## Setting the thickness of a film with (10-10) faces so that ZnSe (wurtzite) has the required band gap

Find the thickness of a film with (10-10) faces that brings the band gap of ZnSe (wurtzite) to 3.020 eV within 0.050 eV. Calculations use GLLB-SC in GPAW. The geometries used here come from relaxations with r2SCAN. Only 3.5, 7, 10.5 and 14 Å may be used as settings for the runs.

Starting at 3.5 Å, the calculation gives 3.900 eV.
The first run, at the outermost setting, gave a value that is too high. With that, the search can only move in one direction. Next comes 7 Å, with a result of 3.254 eV.
The step was in the correct direction yet fell short, so we move further, to 10.5 Å, and obtain 3.003 eV.
This falls within the tolerance, which ends the search.